Search over thickness of a film with (11-20) faces for a target ionisation energy of Cd2TeSe (P3m1)

I searched for the thickness of a film with (11-20) faces that gave Cd2TeSe (P3m1) an ionisation energy of 5.441 eV within 0.010 eV, calculating each setting with PBEsol in GPAW 26.7.0 with local orbitals. All structures had been relaxed with LDA first, and the calculations here were done on those. Runs were possible at 4.4, 6.6, 8.8 and 11 Å and at no other settings.

At 8.8 Å, the first result was 5.574 eV. The value was above the target, but a single run gave no direction, so I tried 6.6 Å as well. That gave 5.604 eV.

That moved away from the target, so I went to the other side, to 11 Å, which gave 5.435 eV. With that run inside the tolerance, the search was complete after three runs.

Below is the full list of runs, in the same order as they were made.

```json
[
  {"thickness (Å)": 8.8, "ionisation energy (eV)": 5.574},
  {"thickness (Å)": 6.6, "ionisation energy (eV)": 5.604},
  {"thickness (Å)": 11, "ionisation energy (eV)": 5.435}
]
```